Mean nearest-neighbour distance of ZnTe (zinc blende) as a function of shear strain between [001] and [110]

We determine, with PBEsol in VASP, the shear strain between [001] and [110] at which ZnTe (zinc blende) attains a mean nearest-neighbour distance of 2.616 Å to within 0.001 Å. Calculations are available only at 0, +1.5, +3 and +4.5 %.

The first run, at 0 %, gives 2.628 Å. The first run, at an extreme setting, gave a value too high, so only settings on one side remain. +1.5 % is next and gives 2.622 Å. A straight line through the last two runs reaches the target at about +3.0 %. The nearest available setting, +3 %, gives 2.616 Å. This is within tolerance, and the search ends.